Our aim was to identify, among 14 crystals that contain tungsten, a crystal with a Fermi velocity of 3.00 ×10⁵ m/s to within 0.20 ×10⁵ m/s. Each candidate's Fermi velocity was calculated in turn with r2SCAN in the unnamed code. Below, each candidate appears with its mean atomic mass, which was available from the outset.

| candidate | mean atomic mass (u) |
|---|---|
| TiNiWMo (F-43m) | 96.6 |
| TaNb2W (Heusler) | 137.7 |
| TiWC2 (Pmm2) | 63.9 |
| TaWSiC (Pmm2) | 101.2 |
| V3W (P4/mmm) | 84.2 |
| AlIr2W (P4/mmm) | 148.8 |
| NbWSiC (P3m1) | 79.2 |
| HfWN2 (P3m1) | 97.6 |
| NbWMo2 (Cmmm) | 117.2 |
| TaWGe (P3m1) | 145.8 |
| NiAgW2 (Pmmm) | 133.6 |
| VWN (R3m) | 82.9 |
| VWC2 (P-3m1) | 64.7 |
| TaW2 (I4/mmm) | 182.9 |

Earlier results for crystals that contain tungsten show that those with a higher mean atomic mass mostly also have a higher Fermi velocity, and this was used to guide the choice of candidates.

1. A first calculation, for V3W, yielded a Fermi velocity of 4.02 ×10⁵ m/s.
2. That was higher than wanted, so the search continued with VWC2, which has a lower mean atomic mass at 64.7 u. Its result was 3.44 ×10⁵ m/s.
3. With the value above the target, we moved to TiWC2, whose mean atomic mass of 63.9 u is lower, and found 2.83 ×10⁵ m/s.

That matches the target of 3.00 ×10⁵ m/s, and the search was complete.